Which of 12 crystals that contain tungsten has a transverse speed of sound of 3.967 km/s, within 0.100 km/s? The transverse speed of sound is calculated with r2SCAN in the unnamed code, one candidate at a time.

Values of volume per atom from prior calculations are available for all candidates:

\begin{tabular}{lrr}
\hline
candidate & structure & volume per atom (Å³) \\
\hline
Rb3W2Cl9 & P6\_3/mmc & 27.541 \\
ZrW & Cmmm & 18.450 \\
AgPtW2 & Pmm2 & 15.657 \\
HfNb2WN4 & P-6m2 & 10.726 \\
W2N & P-31m & 12.256 \\
WMo3N4 & P-6m2 & 10.011 \\
TaW3 & P4\_2/mmc & 16.589 \\
Cs2WCl6 & Fm-3m & 30.470 \\
CuIr2W & P4/mmm & 13.972 \\
WSiGe & P4/nmm & 14.240 \\
Nb3W5 & R32 & 16.886 \\
WMoC & I4\_1md & 12.296 \\
\hline
\end{tabular}

Among crystals that contain tungsten, a larger volume per atom has in earlier results mostly gone with a lower transverse speed of sound. The search makes use of this. The calculation for Nb3W5, the first candidate, gives a transverse speed of sound of 2.238 km/s. As the value is below the target, HfNb2WN4 is tried next, having a smaller volume per atom (10.726 Å³). It yields 3.947 km/s. The crystal therefore meets the requirement, and the search stops after two runs.